### Looking through crystals of two elements for a crystal with a given elastic constant C44

We search 9 crystals of two elements for one with an elastic constant C44 of 76.71 GPa to within 4.00 GPa, running rev-vdW-DF2 calculations in CP2K one candidate at a time. Earlier calculations give the mean nearest-neighbour distance of each candidate, listed below.

| candidate | structure | mean nearest-neighbour distance (Å) |
|---|---|---|
| LuAl3 | Cu3Au type | 2.950 |
| MoB2 | P6/mmm | 1.968 |
| LuH2 | fluorite | 2.154 |
| NbN | I4_1md | 2.229 |
| InN | rock salt | 2.359 |
| BaAl2 | cubic Laves | 3.195 |
| YPd3 | Cu3Au type | 2.902 |
| ScCu | CsCl type | 2.803 |
| SnC | zinc blende | 2.214 |

We let earlier results for crystals of two elements guide the choice. In those, the ones with a larger mean nearest-neighbour distance mostly have a lower elastic constant C44.

1. For LuAl3, the first candidate, we obtain 65.16 GPa.
2. Since the result is below the target, we pick a crystal with a smaller mean nearest-neighbour distance, namely YPd3 (2.902 Å). It gives 74.66 GPa.

With this result within the tolerance, we have found our crystal after two runs in total.